**Finding a crystal with a chosen effective electron mass among crystals of space group Imm2**

This search looks among 9 crystals of space group Imm2 for one whose effective electron mass is 0.264 mₑ within 0.030 mₑ, calculating candidates one by one with PBEsol in SIESTA. The crystal structures used here had been relaxed beforehand with a different method, PBE. For each candidate, the minimum direct gap has already been calculated, and these values are collected in the following table.

```
candidate    minimum direct gap (eV)
YScInN3                         1.44
YAlInN3                         1.13
YAlGaN3                         1.32
MgZn4Te4Se                      1.25
Al2Ga3SbAs4                     0.40
ZnCd4Te5                        0.61
Zr3Ge3N8                        1.00
LaYAl2O6                        4.10
BaSrTi2O6                       2.12
```

Among crystals of space group Imm2, a larger minimum direct gap has mostly gone with a larger effective electron mass in earlier results, which helped direct the search.

For the first candidate, YScInN3, the calculation gives 0.380 mₑ.

The result is above the target, so Zr3Ge3N8, with a smaller minimum direct gap of 1.00 eV, is calculated next and gives 0.252 mₑ.

The search thus ends with this crystal as the one that was sought.